Which of 14 antimony-doped crystals that contain germanium has a change in volume per atom of 1.504 %, within 0.100 %? The change in volume per atom is calculated one candidate at a time with LDA in VASP 6.6.1. The following table gives the distance to the site's neighbours of every candidate. The values come from earlier calculations.

| candidate | crystal structure | defect | mean distance to neighbours (Å) |
|---|---|---|---|
| Si5GeN8 | I-4 | Sb-doped, cell of 28 atoms | 2.0915 |
| Ge2SnTe2Se | P3m1 | Sb-doped, cell of 24 atoms | 3.0497 |
| Si2GeO6 | C2 | Sb-doped, cell of 36 atoms | 1.9620 |
| GeFe2O4 | spinel | Sb-doped, cell of 28 atoms | 2.0276 |
| Si2GeSn3N8 | Pm | Sb-doped, cell of 28 atoms | 2.0123 |
| Si3Ge3N8 | C2 | Sb-doped, cell of 28 atoms | 2.0531 |
| SiGe2Sn | P3m1 | Sb-doped, cell of 36 atoms | 2.6006 |
| Si7Ge | R3m | Sb-doped, cell of 32 atoms | 2.5467 |
| GeSn3O8 | Immm | Sb-doped, cell of 24 atoms | 2.0363 |
| Si5Ge4Sn3 | P3m1 | Sb-doped, cell of 36 atoms | 2.6335 |
| SrLi2GeS4 | I-42m | Sb-doped, +0.8% biaxial strain in the (001) plane, cell of 32 atoms | 2.4543 |
| SiGe | zinc blende | Sb-doped, cell of 32 atoms | 2.6215 |
| Si2GeN4 | R3m | Sb-doped, cell of 28 atoms | 2.0056 |
| Ge3Sn | R3m | Sb-doped, +0.5% biaxial strain in the (0001) plane, cell of 28 atoms | 2.6931 |

For antimony-doped crystals that contain germanium, a larger distance to the site's neighbours mostly goes with a smaller change in volume per atom. The choice of candidate follows this.

The first candidate is Sb-doped Si3Ge3N8. Its change in volume per atom comes out at 3.439 %. Too high. Next is Sb-doped Si7Ge, whose distance to the site's neighbours is larger at 2.5467 Å. The result is 1.196 %. The linear estimate for the distance to the site's neighbours is about 2.4789 Å. Sb-doped SrLi2GeS4 comes closest among the remaining candidates, at 2.4543 Å. Result: 1.489 %. This is the crystal sought. The search ends after three runs.